The target is a Debye temperature of 756.81 K ± 20.00 K. Among 12 crystals of space group R-3m, candidates are calculated one by one using PET-OMat-S+D3(BJ) (UPET).

The following table lists the known mean atomic mass of each candidate.

```
candidate,mean atomic mass (u)
Cs4ZrHfBr12,97.79
P2Se3,59.77
Ba2PI,108.13
Mg3ZnO4,25.29
MgPbN2,64.88
Y2Sc3N5,38.27
YInN2,57.94
Y2In3N5,59.23
SiGe5N8,35.95
BaTa2Nb2O11,53.81
AlP,28.98
TaVO4,49.31
```

Earlier results for crystals of space group R-3m show that a higher mean atomic mass mostly accompanies a lower Debye temperature. This trend guides the choice of candidates.

1. The search starts with Cs4ZrHfBr12: 114.89 K.
2. The value falls short of the target. AlP, whose mean atomic mass is lower at 28.98 u, is calculated next. It gives 514.19 K.
3. The last value lies below the target. Moving to a lower mean atomic mass, Mg3ZnO4 (25.29 u) is calculated, and 754.07 K is obtained.

With this result, the crystal matching the target of 756.81 K is found.